Objective: identify which of 11 crystals that contain germanium has a formation energy of 0.1886 eV/atom, within 0.0300 eV/atom. The formation energy is calculated with PBEsol in GPAW 26.7.0, one candidate at a time.

Known volumes per atom of the candidates, from earlier calculations, are as follows.

| candidate | structure | volume per atom (Å³) |
|---|---|---|
| ZrSiGe4Sn2 | Pm | 26.666 |
| NbW3Si7Ge | Imm2 | 13.838 |
| Si2GeN4 | P2_1/m | 11.197 |
| Hf2TaSi2Ge4 | C222 | 16.251 |
| Ge4Te3S5 | Cm | 21.675 |
| IrRuSiGe | P4mm | 13.417 |
| Ge4As2IBr | Cm | 23.759 |
| Pd2SiGe | P2_1 | 14.925 |
| SiGe3O8 | P2/m | 9.093 |
| GeSnS2 | P4/mmm | 21.356 |
| TaMoSi3Ge | Amm2 | 14.261 |

Earlier results for crystals that contain germanium show that a larger volume per atom mostly goes with a higher formation energy. This guides the choice among crystals that contain germanium.

The first candidate is IrRuSiGe, with a formation energy of −0.3539 eV/atom. To raise the value, a crystal with a larger volume per atom is taken: Hf2TaSi2Ge4, at 16.251 Å³. Its result is −0.5102 eV/atom. Contrary to expectation, the result for Hf2TaSi2Ge4 moved away from the target. This shows that the volume per atom does not account for everything. The search continues from here. Since the value falls short of the target, Ge4Te3S5 is chosen next for its larger volume per atom of 21.675 Å³. Result: −0.1375 eV/atom. From a straight line through the two latest results, the target corresponds to a volume per atom of about 26.421 Å³. The next candidate is ZrSiGe4Sn2, at 26.666 Å³, with a result of 0.2071 eV/atom. This crystal satisfies the requirement, so no further candidates are checked. Total: four runs.